The question here is which of the 10 crystals that contain antimony comes to an elastic constant C44 of 27.9 GPa, to within 1.0 GPa. Calculations are done one candidate at a time, with PET-OMat-S in UPET. The candidates and their volumes per atom, as obtained in earlier calculations, are as follows:

```json
[
  {"candidate": "Mn3In2Co6Sb (P-3m1)", "volume per atom (Å³)": 13.364},
  {"candidate": "La2BiSb (R-3m)", "volume per atom (Å³)": 36.032},
  {"candidate": "AlGa4Sb3As2 (R3m)", "volume per atom (Å³)": 27.620},
  {"candidate": "Ga7Sb3P4 (R3m)", "volume per atom (Å³)": 24.631},
  {"candidate": "AlGaIn4Sb6 (P3m1)", "volume per atom (Å³)": 34.367},
  {"candidate": "In2SbP (P-4m2)", "volume per atom (Å³)": 31.281},
  {"candidate": "Mn3Co2PtSb3 (P3m1)", "volume per atom (Å³)": 17.642},
  {"candidate": "In2BSb2As (P3m1)", "volume per atom (Å³)": 27.814},
  {"candidate": "Al4Ga2SbAs5 (P3m1)", "volume per atom (Å³)": 24.696},
  {"candidate": "InAuPdSb (P3m1)", "volume per atom (Å³)": 22.164}
]
```

The choice was guided by earlier results for crystals that contain antimony: where the volume per atom is larger, the elastic constant C44 is mostly lower. The search begins with AlGaIn4Sb6, whose elastic constant C44 comes out at 16.5 GPa. To bring the value up, a candidate with a smaller volume per atom is needed. In2BSb2As, whose volume per atom is 27.814 Å³, gives 19.9 GPa. With the result too low, the next choice is Ga7Sb3P4, which has a smaller volume per atom (24.631 Å³). The calculation gives 30.9 GPa. Taking the last two results as points on a straight line places the target at a volume per atom near 25.499 Å³. With 24.696 Å³, Al4Ga2SbAs5 is the nearest remaining candidate. It gives 30.4 GPa. With the result too high, the next choice is AlGa4Sb3As2, which has a larger volume per atom (27.620 Å³). The calculation gives 27.1 GPa. This crystal meets the target within the tolerance, and the search finished after five runs.